Screen of crystals of space group Cm by minimum direct gap

For 11 crystals of space group Cm, the question is which one has a minimum direct gap of 1.42 eV, give or take 0.05 eV. The minimum direct gap of each candidate is calculated in turn with LDA in CP2K. For the crystal structures, a prior relaxation with rev-vdW-DF2 was used. For each candidate, the table gives the mean atomic mass, which is known beforehand.

```
candidate,mean atomic mass (u)
GeSnO2,56
Sc4Te5Se,90
Mg3GeO4,26
AlB4PN4,16
Mg2CdGeO4,37
Mg2GeSnO4,38
GaB5P2N4,20
GeSn3O4,62
GePbO2,78
Ge7SnSe8,79
Mo2Te3S,101
```

Guided by earlier results for crystals of space group Cm, the search assumes that a higher mean atomic mass mostly means a smaller minimum direct gap.

1. The first candidate is Sc4Te5Se, and its minimum direct gap comes out as 0.34 eV.
2. That is too low, so a crystal with a lower mean atomic mass comes next: Mg2GeSnO4, with 38 u. It gives 2.03 eV.
3. Following a straight line through the previous two results, a mean atomic mass of about 57 u should hit the target. The candidate nearest to that is GeSnO2 (56 u), giving 1.74 eV.
4. A linear estimate from the last two results gives a mean atomic mass of about 76 u. With 78 u, GePbO2 is the closest of the remaining crystals, and it yields 1.41 eV.

The target of 1.42 eV is met by GePbO2, at 1.41 eV, and the search ends after four runs.